Sought is a crystal among 14 point defects in crystals that contain mercury whose change in volume per atom is 2.36 % (within 0.20 %). Candidates are calculated one after the other with PBE, using the unnamed code. From earlier calculations, the following values of distance to the site's neighbours are available for the candidates:

```
candidate    crystal structure                                                              defect  mean distance to neighbours (Å)
CdHg2Te2Se                P3m1                                           N-doped, cell of 24 atoms                            2.231
HgZnTe2                  P-4m2                                                            12.5% Bi                            2.786
CdHgTeS                  P-4m2                                          Cl-doped, cell of 32 atoms                            3.027
CdHgTeSe                   R3m                                          Cl-doped, cell of 28 atoms                            3.051
Zn3Hg2PbSe6                 Cm                                                            8.33% As                            2.481
Cu2HgSnS4                I-42m                                          Bi-doped, cell of 32 atoms                            2.669
AlInHgSe2S2                 C2                                          Ga-doped, cell of 35 atoms                            2.435
Hg2SnSe4                   I-4                                                              10% Li                            2.619
Zn4Hg4SeS7                P3m1                                                            14.3% Bi                            2.938
GaHg2PtPb2                R-3m                                          Ge-doped, cell of 24 atoms                            2.962
Hg2TeS                   P-4m2  P-doped, −0.5% biaxial strain in the (001) plane, cell of 32 atoms                            2.505
Hg3S2Cl2                 I2_13                                          Se-doped, cell of 28 atoms                            2.550
HgCdSe2                 Pmn2_1                                                            12.5% Al                            2.457
Cd2Hg2SeS3                 R3m                                          In-doped, cell of 32 atoms                            2.583
```

The candidates were chosen with the help of a trend seen in earlier results for point defects in crystals that contain mercury: where the distance to the site's neighbours is larger, the change in volume per atom is mostly larger as well. The search is started with Hg2SnSe4 with 10% Li. Its change in volume per atom is found to be -1.56 %. The result is below the target. Cl-doped CdHgTeSe, whose distance to the site's neighbours is larger (3.051 Å), is calculated next, and 2.30 % is obtained. With this, the sought crystal is found, and no further candidates were calculated.